This section finds the biaxial strain in the (0001) plane giving Cs6Cl4O (R-3c) a density of 3.493 g/cm³, within 0.010 g/cm³, using PBE calculations in VASP 6.6.1. The data set contains runs at -2, -1, 0, +1 and +2 % and at no other settings.

A first calculation at 0 % gives 3.516 g/cm³. Value so far: too high. Physically, stretching a crystal usually lowers its density. The search therefore moves to +2 %, with the result 3.416 g/cm³. The target falls between the values obtained at 0 % and +2 %, so the next run is at +1 %. Result: 3.466 g/cm³. The search ends without a match. The target 3.493 g/cm³ lies between the results for the adjacent settings 0 % and +1 %, and both are outside the tolerance. 0 % comes closest (3.516 g/cm³). A straight line between the two results gives about +0.5 %.

Table of runs, in the order performed:

```
strain (%)  density (g/cm³)
0                     3.516
2                     3.416
1                     3.466
```